Calculations with PBE in the unnamed plane-wave code were made to find at which share of Ni replaced by Fe the density of Ni2B (I4/mcm) would come to 7.55 g/cm³, with a tolerance of 0.02 g/cm³. Calculations could be performed at 0, 37.5, 62.5, 87.5 and 100 %, and at these settings alone.

The first run, at 87.5 %, gave 7.59 g/cm³.

As the result lay above the target and the direction was not yet known, a second run was made at 100 %. This gave 7.54 g/cm³.

This met the target: at 100 %, the value was 7.54 g/cm³, after two runs in all.

Exactly 7.55 g/cm³ would have required a setting of about 97.5 %, as interpolated between the runs.